We seek the strain along [0001] under uniaxial stress at which SiO2 (P6_222) has a minimum direct gap of 5.760 eV, within 0.008 eV. The calculations use PBEsol in ABINIT. The search is limited to the settings -1.6, -0.8, 0, +0.8 and +1.6 %.

The search begins at -1.6 %. This gives 5.872 eV.
An extreme setting was tried first. The value there is too high. Only one direction is left open. Setting 0 % is run next. It yields 5.800 eV.
A straight line through the last two runs reaches the target at about +0.89 %. The nearest available setting is +0.8 %. It gives 5.759 eV.
5.759 eV is close enough to 5.760 eV. The search ends at +0.8 %, after three runs.